The target is a density of 5.06 g/cm³ ± 0.01 g/cm³ for MoS2 (R3m). The biaxial strain in the (0001) plane is varied, and each setting is evaluated with PET-MAD-S 1.6+D3(BJ) in UPET 0.3.1. Calculations are available only at -1, -0.5, 0, +0.5 and +1 %.

The first run, at 0 %, gave 4.98 g/cm³. Because stretching a crystal usually lowers its density, a result that is too low indicates on which side the next setting lies. -0.5 % was therefore run, giving 5.02 g/cm³.

Joining the last two results by a straight line puts the target at roughly -1.00 %. At -1 %, the nearest available setting, the result was 5.07 g/cm³. With this result inside the tolerance, the search was concluded after three runs.

For reference, the runs described above are tabulated below in order of execution.

```
strain (%)  density (g/cm³)
0                      4.98
-0.5                   5.02
-1                     5.07
```